For WMo3TeS7 (P3m1), the aim is a volume per atom of 18.12 Å³, within 0.06 Å³, by adjusting the biaxial strain in the (0001) plane. Each run is calculated with GFN1-xTB in tblite. Calculations are available only at -2, -1, 0, +1 and +2 %.

The initial run at 0 % yields 17.68 Å³. It is known that stretching a crystal usually gives it more volume. As the current value is too low, the next run uses +1 % and gives 17.99 Å³. The step moved toward the target without reaching it. Going further, to +2 %, gives 18.29 Å³. The search ends without a match. The settings +1 % and +2 % are neighbours whose results bracket the target of 18.12 Å³, though both miss the tolerance. The closest result is that of +1 %, at 17.99 Å³, and a linear estimate puts the target at about +1.4 %.